## On the thickness of a film with (10-10) faces required for a given mean nearest-neighbour distance of NbSiC2 (P6_3mc)

The aim is to find the thickness of a film with (10-10) faces at which the mean nearest-neighbour distance of NbSiC2 (P6_3mc) equals 1.904 Å, within a tolerance of 0.002 Å. The calculations use LDA in GPAW. The set of settings at which calculations were possible is limited to 5.5, 8.2, 11 and 13.7 Å.

A first run is made at 13.7 Å, giving 1.911 Å. A value that is too high at an extreme setting leaves only one direction open. Accordingly, 8.2 Å was examined next, and it gave 1.893 Å. With the target bracketed by the runs at 8.2 Å and 13.7 Å, the next calculation is made at 11 Å, within that interval, yielding 1.904 Å. The target is thus reached within the tolerance, and the search ends here.

The complete sequence of runs is given in the table that follows, beginning with the earliest.

```
thickness (Å)  mean nearest-neighbour distance (Å)
13.7                                         1.911
8.2                                          1.893
11                                           1.904
```